**Target electron affinity of MoTeSe (single layer): scan over strain along the line at right angles to a shortest lattice vector under uniaxial stress**

We searched for the strain along the line at right angles to a shortest lattice vector under uniaxial stress that brought the electron affinity of MoTeSe (single layer) to 3.628 eV, within 0.009 eV, using HSE06@PBE calculations in GPAW 26.7.0. The crystal structures had been relaxed beforehand with PBE. Runs were limited to -1.2, 0, +1.2 and +2.4 %, and the answer was sought among these settings only.

Starting at −1.2 %, the calculation returned 3.451 eV. The first result, obtained at the end of the available range, was too low. Only one direction was left to search, and 0 % was tried next. It gave 3.506 eV. From the last two runs, a linear estimate placed the target near +2.7 %. We used the closest available setting, +2.4 %, and obtained 3.631 eV. With this result inside the tolerance, the search was complete after three runs.